# Finding a target minimum direct gap among crystals of three elements

The search covers 11 crystals of three elements. Target: a minimum direct gap of 0.5 eV, within 0.1 eV. Each run is one r2SCAN calculation in VASP for one candidate. These calculations start from structures relaxed with PBEsol.

Known in advance: the mean atomic mass of each candidate. Here it is:

| candidate | structure | mean atomic mass (u) |
|---|---|---|
| Na3SbO3 | I-43m | 34.10 |
| HfGeO4 | P-42_1m | 52.52 |
| Mg3SnO4 | Cm | 31.95 |
| TiZnCl6 | R-3 | 40.74 |
| GaInO3 | P6_3/mmc | 46.51 |
| Ga6AsP5 | C222 | 54.01 |
| Si3Ge5Sn2 | Cm | 68.48 |
| ZrGeO4 | R-3m | 37.98 |
| HfMoO5 | I4mm | 50.63 |
| Ga2InSb3 | C222_1 | 103.26 |
| InAlN2 | R3m | 42.45 |

In crystals of three elements, mean atomic mass and minimum direct gap mostly move in opposite directions: a higher mean atomic mass goes with a smaller minimum direct gap. Earlier results show this, and we use it here.

For TiZnCl6, the first candidate, the minimum direct gap is 2.3 eV.

Since the result is too high, we choose a crystal with a higher mean atomic mass. This is Si3Ge5Sn2, at 68.48 u. Its result is 0.5 eV.

So the search ends with this crystal, close enough to 0.5 eV.